The question addressed was at which pressure the band gap of Li2S (antifluorite) attains 3.867 eV, within 0.004 eV. It was answered by MS2 calculations performed with GPAW 26.7.0. No runs can be carried out except at 0, 1.5, 3 and 6 GPa.

At 6 GPa, a value of 3.788 eV was obtained in the first run. A value below the target was obtained in the first run, which used a setting at one end of the range. The search is therefore continued on the one remaining side, with 3 GPa. The result is 3.830 eV. According to a straight line through the last two runs, the target lies at about 0.4 GPa. The closest setting available, 0 GPa, gave 3.869 eV. The tolerance is met, and the search is concluded with three runs in total.

In the table below, each run described above is given in the order of execution.

| pressure (GPa) | band gap (eV) |
|---|---|
| 6 | 3.788 |
| 3 | 3.830 |
| 0 | 3.869 |